Which of 14 films that contain magnesium reaches a band gap of 2.822 eV, within 0.100 eV? To answer this, the band gap is calculated with PBEsol in VASP, one candidate after another.

Previous calculations supply the mean nearest-neighbour distance of all candidates considered here, which are listed in the following table.

| candidate | crystal structure | film | mean nearest-neighbour distance (Å) |
|---|---|---|---|
| MgO(10-10) | wurtzite | 5.7 Å | 1.898 |
| Mg4ZnO5(010) | Immm | 8.4 Å | 2.096 |
| MgAl(10-10) | R-3m | 7.0 Å | 2.843 |
| Mg4Sb2O(001) | I4/mmm | 21.6 Å | 2.396 |
| MgZnTe2(11-20) | P3m1 | 6.6 Å | 2.633 |
| Mg2SiGeO6(100) | – | 10 Å, Ge at the surface | 1.808 |
| MgZn2S3(100) | I-4m2 | 7.7 Å | 2.297 |
| LiMg(110) | CsCl type | 4.8 Å | 3.034 |
| Mg4CdS5(100) | I-4m2 | 6.0 Å | 2.404 |
| MgRh(110) | CsCl type | 8.7 Å | 2.643 |
| CaYMg4(10-10) | – | 11 Å, Y at the surface | 3.168 |
| MgPb(001) | Pmma | 16.0 Å | 3.167 |
| MgCdSe2(110) | Pmn2_1 | 7.6 Å | 2.479 |
| Mg3ZnSe4(11-20) | R-3m | 3.8 Å | 2.460 |

The choice of candidates is guided by earlier results for films that contain magnesium, in which the band gap is mostly smaller where the mean nearest-neighbour distance is larger.

Starting with MgZn2S3(100), the calculation gives a band gap of 2.667 eV. With the value too low, the next choice is Mg4ZnO5(010), which has a smaller mean nearest-neighbour distance of 2.096 Å and gives 2.785 eV. It follows that this is the crystal being looked for, found after two runs.